This search determined the pressure at which the band gap of H13C14S2N2 (P-1) equalled 0.831 eV within 0.010 eV, using PBEsol+D3(BJ) in GPAW. Structural relaxation had been carried out earlier with a different method, r2SCAN+D3(BJ). Calculations could be carried out only at 0, 1.5, 3 and 4.5 GPa.

At 1.5 GPa, the starting point, the result was 0.740 eV. The result fell short of the target, but one run alone did not indicate the direction. A second run at 0 GPa gave 0.825 eV. This met the tolerance, and the search stopped after two runs.